## Finding the biaxial strain in the (001) plane that gives Mg4SiSnO8 (F-43m) a chosen volume per atom

The volume per atom of Mg4SiSnO8 (F-43m) should come to 11.155 Å³, within 0.030 Å³. The question is which biaxial strain in the (001) plane achieves this. Runs with MACE-MPA-0 in MACE 0.3.16 are used to find out. The search is limited to -1.5, 0, +1.5 and +3 %. Runs cannot be made at any other setting.

The opening run uses 0 %. It yields 10.807 Å³. So far the result is too low. Since stretching a crystal usually gives it more volume, the search moves to +1.5 %. That run gives 10.977 Å³.

A straight line through the last two runs reaches the target at about +3.1 %. The nearest available setting is +3 %. It gives 11.158 Å³. This is within the tolerance. The search ends.